Choice of a crystal among sulfur-doped crystals by change in volume per atom

A change in volume per atom of 3.216 %, within 0.200 %, is the target for a search among 9 sulfur-doped crystals. The calculations use MACE-MPA-0 in MACE, one candidate after another. From earlier calculations, the candidates have the following values of distance to the site's neighbours:

```
candidate   crystal structure                                                            defect  mean distance to neighbours (Å)
Li2AlFeO4              Pmn2_1                                         S-doped, cell of 32 atoms                             2.27
Ba2LaRuO6                 R-3                                         S-doped, cell of 30 atoms                             2.31
Sn4As3P                 Pm-3m                                         S-doped, cell of 32 atoms                             2.93
GaAs                    I-4m2  S-doped, −3% biaxial strain in the (001) plane, cell of 32 atoms                             2.47
LaClO                  P4/nmm                                         S-doped, cell of 48 atoms                             3.51
InPd5P                 P4/mmm                                         S-doped, cell of 28 atoms                             2.47
AlGaPN                   Pmm2                                         S-doped, cell of 32 atoms                             2.38
Be2SiGeAs4                I-4                                         S-doped, cell of 32 atoms                             2.35
Ti2NbN3                 P-3m1                                         S-doped, cell of 24 atoms                             2.33
```

The search is guided by a trend seen in earlier results for sulfur-doped crystals: where the distance to the site's neighbours is larger, the change in volume per atom is mostly smaller. Starting with S-doped Be2SiGeAs4, the result is −0.913 %. Too low, so the search moves to a smaller distance to the site's neighbours. The choice is S-doped Ba2LaRuO6, with 2.31 Å, which gives 3.120 %. This is the crystal that was looked for, and the search stops here.